Target band gap of TaSbO5 (I4mm) and the corresponding pressure

A band gap of 2.199 eV, within 0.001 eV, was sought for TaSbO5 (I4mm) by varying the pressure. All runs were performed with PBE in VASP. The geometries were taken from an earlier relaxation with PBEsol. Runs are restricted to the settings 0, 2.5, 5 and 7.5 GPa.

The search was begun at 0 GPa, where 2.013 eV was obtained.
Since the first run, at the outermost setting, gave too low a value, only one direction was left open. Accordingly, 2.5 GPa was examined next, and 2.157 eV was obtained.
The last step went in the right direction but not far enough, so the next run was made further on, at 7.5 GPa. It gave 2.203 eV.
With the target enclosed by the runs at 2.5 GPa and 7.5 GPa, the setting 5 GPa was chosen in between. It yielded 2.200 eV.
As this falls within the tolerance, no further settings were examined.
Between the runs, exactly 2.199 eV is reached by interpolation at about 4.94 GPa.

The table below gives every run in the sequence in which it was carried out.

```
pressure (GPa),band gap (eV)
0,2.013
2.5,2.157
7.5,2.203
5,2.200
```